### Identification of a crystal of prescribed volume per atom among crystals that contain silicon

Among 10 crystals that contain silicon, the one with a volume per atom of 13.612 Å³, within 0.300 Å³, was sought. The volume per atom was calculated for one candidate at a time with MACE-MPA-0 in MACE 0.3.16.

Known values of mean atomic mass for the candidates are given in the table.

```
candidate,mean atomic mass (u)
YAgSi (P-62m),75.0
ZrHfSiGe (Pm),92.6
NdMn6Si5Ge (P6mm),52.8
Si4SnC5 (I-4m2),29.1
Li4Hg2SiGeO8 (Pm),41.1
Ti2V2Si3Ge (Pm),44.3
HfNbSiC (R3m),77.9
MgSiO3 (R32),20.1
Si3Sn2C5 (Cm),38.2
CoWSi2Ge2 (P4/mmm),74.0
```

The selection was guided by earlier results for crystals that contain silicon, in which a higher mean atomic mass is mostly accompanied by a larger volume per atom.

A value of 14.974 Å³ was obtained for the first candidate, HfNbSiC.

Too high a result led to the choice of a crystal with a lower mean atomic mass, namely YAgSi (75.0 u), which yielded 20.249 Å³.

For YAgSi, the value departed from the target, showing that the mean atomic mass is not all that matters. The search went on. As the value exceeded the target, Si4SnC5, whose mean atomic mass is lower at 29.1 u, was calculated next and gave 11.558 Å³.

By a linear estimate from the two latest results, the target corresponds to a mean atomic mass of about 39.9 u. The closest remaining candidate, Li4Hg2SiGeO8 at 41.1 u, yielded 12.214 Å³.

A straight line through the last two results places the target at a mean atomic mass of about 66.7 u. Of the remaining candidates, CoWSi2Ge2 comes nearest (74.0 u), and it gave 13.583 Å³.

The result matches the target of 13.612 Å³, and the search among the crystals was ended.